### Searching crystals of space group Pmmm for a desired maximum zone-centre phonon frequency without LO shift

Using PET-OMat-S in UPET, we went through 9 crystals of space group Pmmm one candidate at a time, looking for one with a maximum zone-centre phonon frequency without LO shift of 709.98 cm⁻¹, within 4.00 cm⁻¹. For reference, the table below lists the mean nearest-neighbour distance of each candidate, taken from earlier calculations.

| candidate | mean nearest-neighbour distance (Å) |
|---|---|
| Ta2ZnGe | 2.8520 |
| Zn2NiPt | 2.5922 |
| Co3Ni3Mo2 | 2.5144 |
| Fe3Ni4Pt | 2.5212 |
| Mn2AlGa | 2.6258 |
| Ta2ZnSn | 2.8420 |
| MnFe2Co3Ni2 | 2.4795 |
| Ta2ZnSi | 2.8016 |
| NbCr3C4 | 2.0522 |

In earlier results for crystals of space group Pmmm, candidates with a larger mean nearest-neighbour distance mostly had a lower maximum zone-centre phonon frequency without LO shift, so we let the mean nearest-neighbour distance steer the search.

Calculating MnFe2Co3Ni2 first, we find a maximum zone-centre phonon frequency without LO shift of 285.37 cm⁻¹.

The result falls short of the target, which points to a smaller mean nearest-neighbour distance. We therefore take NbCr3C4 (2.0522 Å) and obtain 708.27 cm⁻¹.

The result falls within the tolerance, so this is the crystal the search was after.